# Matching a target Young's modulus within crystals that contain tin

We screen 10 crystals that contain tin for a Young's modulus of 69.6 GPa, allowing 10.0 GPa, with sequential PET-OMat-S+D3(BJ) calculations in UPET. Earlier calculations provide the mean nearest-neighbour distance of each candidate, listed in the following table.

\begin{tabular}{lrr}
\hline
candidate & structure & mean nearest-neighbour distance (Å) \\
\hline
ZnSnSe2 & R3m & 2.5647 \\
GeSn2Se6 & C2/m & 2.6538 \\
Si7SnC8 & Cm & 1.8899 \\
Ga2CdSnAs4 & I-42m & 2.5209 \\
HfSn3Se4S4 & Pm & 2.6183 \\
Sn3N4 & P31c & 2.0383 \\
Si7SnC8 & R3m & 1.8905 \\
Zr2Sn3Se5S5 & P3m1 & 2.6324 \\
MgSnN2 & R-3m & 2.2270 \\
Sn3SeS5 & P3m1 & 2.6021 \\
\hline
\end{tabular}

The choice of candidates follows a trend seen in earlier results for crystals that contain tin. In these, a larger mean nearest-neighbour distance usually comes with a lower Young's modulus.

The search begins with Zr2Sn3Se5S5, which yields 52.5 GPa.

Since the result is too low, the next candidate has a smaller mean nearest-neighbour distance. Sn3SeS5 (2.6021 Å) gives 48.2 GPa.

Contrary to the rule of thumb, Sn3SeS5 takes the value further from the target. The mean nearest-neighbour distance evidently does not decide the outcome alone, and the search goes on. Since the result is too low, the next candidate has a smaller mean nearest-neighbour distance. ZnSnSe2 (2.5647 Å) gives 38.5 GPa.

ZnSnSe2 departs from the expected trend and moves the value away from the target. Other factors than the mean nearest-neighbour distance play a role, and the search continues. To bring the value up, we move to Ga2CdSnAs4, which has a smaller mean nearest-neighbour distance (2.5209 Å). Its result is 66.0 GPa.

With this result inside the tolerance, the search identifies this crystal and concludes after four runs.